The aim was to find the share of P replaced by Br at which the lattice parameter a of AlP (zinc blende) reached 5.448 Å within 0.003 Å. This was determined from LDA calculations in CP2K. The grid of settings comprised 0, 3.7, 6.25 and 12.5 % only.

The initial setting was 0 %, giving 5.429 Å. The starting run was made at the end of the available range, and its value was too low. Only settings on one side were left, and 3.7 % was tried next. It gave 5.439 Å.

A straight line through the last two runs reached the target at about 7.0 %. The nearest available setting was 6.25 %, which gave 5.448 Å. This was within the tolerance, and the search ended.

All runs described above are listed in the table below in the order in which they were performed.

| share replaced (%) | a (Å) |
|---|---|
| 0 | 5.429 |
| 3.7 | 5.439 |
| 6.25 | 5.448 |